The aim is to find the biaxial strain in the (100) plane at which the mean nearest-neighbour distance of YScInN3 (I4mm) comes to 2.2457 Å, within 0.0040 Å, using r2SCAN calculations in the unnamed plane-wave code. The accessible settings are limited to -2, -1, 0, +1 and +2 %, and no intermediate values can be run.

A first run at 0 % yields 2.2680 Å. At this stage the value is too high. Given that stretching a crystal usually moves its atoms apart, −1 % is the setting to try next, and it gives 2.2536 Å. The last two runs, joined by a straight line, put the target near −1.5 %. −2 % is the closest available setting and gives 2.2346 Å. Results for the neighbouring settings −2 % and −1 % lie on either side of the target of 2.2457 Å, and both miss the tolerance. Closest is −1 %, which gives 2.2536 Å. A linear estimate between the two puts the target at about −1.4 %.